Screening sheets that contain selenium for a given interlayer binding energy

Search over 13 sheets that contain selenium for an interlayer binding energy of 0.28 J/m², within 0.01 J/m². Method: PBE+D3(BJ). Program: GPAW. One candidate per run. From earlier calculations, the candidates have the following values of layer spacing.

| candidate | form | layer spacing (Å) |
|---|---|---|
| TaSeS | parallel, Se over a hollow | 6.12 |
| MoTeSe | turned 180°, Se over Mo | 6.60 |
| HfTeSe | parallel, Te over Hf | 6.56 |
| SbAsTeSe2 | parallel, Se over Se | 10.42 |
| GaInSeS | parallel, S over Se | 8.72 |
| TiSeS | parallel, S over Ti | 6.00 |
| GaInTeSe | turned 180°, Te over In | 8.38 |
| InSe | parallel, Se over In | 8.33 |
| NbSe2 | turned 180°, Se over Se | 6.75 |
| GeSeS | parallel, Se over Se | 5.84 |
| Al2TeSe | turned 180°, Se over a hollow | 8.32 |
| Ga2SeS | turned 180°, S over a hollow | 7.81 |
| PtSeS | turned 180°, Se over Se | 5.20 |

For sheets that contain selenium, earlier results indicate that the interlayer binding energy is mostly lower where the layer spacing is larger. The search uses this to decide which candidate to try.

Starting with GaInSeS gives an interlayer binding energy of 0.19 J/m². This is too low. The next candidate is Al2TeSe, whose layer spacing is smaller, at 8.32 Å. It gives 0.28 J/m². That matches 0.28 J/m². Search done after two runs.